We have 9 crystals of space group I4/mmm that contain molybdenum and want one with a transverse speed of sound of 2.838 km/s, within 0.020 km/s. The transverse speed of sound is calculated for one candidate at a time, with EAM using LAMMPS.

The following table lists the candidates together with their mean atomic mass, which is already known.

\begin{tabular}{lr}
\hline
candidate & mean atomic mass (u) \\
\hline
Ta2Mo3 & 129.95 \\
TiMo2 & 79.92 \\
W4Mo3 & 146.17 \\
Ta2Mo5 & 120.24 \\
TaMo2 & 124.28 \\
TaW5Mo2 & 161.51 \\
TiMo8 & 90.61 \\
WMo8 & 105.72 \\
WMo2 & 125.25 \\
\hline
\end{tabular}

In earlier results for crystals of space group I4/mmm that contain molybdenum, the mean atomic mass and the transverse speed of sound have mostly moved in opposite directions, so that a higher mean atomic mass usually means a lower transverse speed of sound. We follow this pattern when choosing the next candidate.

1. We begin with WMo8. Its transverse speed of sound comes out as 3.367 km/s.
2. Too high. W4Mo3, with a higher mean atomic mass of 146.17 u, comes next. It yields 3.030 km/s.
3. This is above the target. A higher mean atomic mass should help. TaW5Mo2 has a mean atomic mass of 161.51 u, and its result is 2.843 km/s.

This crystal therefore meets the target, and the search stops after three runs.